The band gap of Zn2Hg2SeS3 (P3m1) depends on the thickness of a film with (11-20) faces. We look for the thickness of a film with (11-20) faces at which it equals 1.791 eV, within 0.030 eV. All runs use PBE in Quantum ESPRESSO. The calculations are limited to the settings 4.1, 6.1, 8.2 and 10.2 Å.

A first calculation at 10.2 Å yields 1.152 eV. A first result below the target at the outermost setting leaves only one direction open. The search therefore turns to 8.2 Å and finds 1.290 eV.

The last step went the right way, but not far enough. We continue to 4.1 Å. This gives 1.810 eV. The result agrees with the target 1.791 eV within the tolerance. We stop after three runs.